Our task is to find the biaxial strain in the (11-20) plane for which the mean nearest-neighbour distance of TaNbN2 (P-3m1) comes to 2.226 Å, allowing a deviation of 0.001 Å. The calculations are done with PET-OMat-S in UPET 0.3.1. Only a fixed set of settings is available for the runs, namely -0.75, 0, +0.75 and +1.5 %.

At 0 %, the starting point, the calculation yields 2.234 Å. The result so far is too high. Since stretching a crystal usually moves its atoms apart, the next setting should lie on the side that corrects this, so we ran −0.75 %, which gave 2.226 Å. The value is within the tolerance, which completes the search after two runs.